### Adjusting pressure to reach a chosen lattice parameter a in NaAuRe2O8 (I-4)

The task was to determine at which pressure NaAuRe2O8 (I-4) has a lattice parameter a of 5.262 Å to within 0.010 Å. I answered it with r2SCAN runs in the unnamed plane-wave code. The available settings are limited to 0, 1.5, 3, 4.5 and 6 GPa, and I have no runs at any other value.

The first run, at 0 GPa, gave 5.390 Å.

The last value was too high. Because pressure usually shortens the lattice parameters, I chose 3 GPa for the next run, and it gave 5.264 Å. The result lies within the tolerance of the target, so no further runs are needed.